Using LDA in ABINIT 10.8.3, I look for the pressure at which CdF2 (fluorite) reaches a density of 7.0 g/cm³, within 0.1 g/cm³. I can run calculations only at the following settings: 0, 2.5, 5 and 10 GPa.

Run one, at 0 GPa: 6.7 g/cm³.

The value so far is too low. Since pressure raises the density, I moved to 2.5 GPa, which gives 6.8 g/cm³.

Since the last step helped but did not suffice, I go further, to 10 GPa, and obtain 7.2 g/cm³.

Fitting a straight line to the last two runs, I expect the target near 6.2 GPa. The run at 5 GPa, the nearest option, gives 7.0 g/cm³.

It matches the target of 7.0 g/cm³ within the tolerance. Search complete.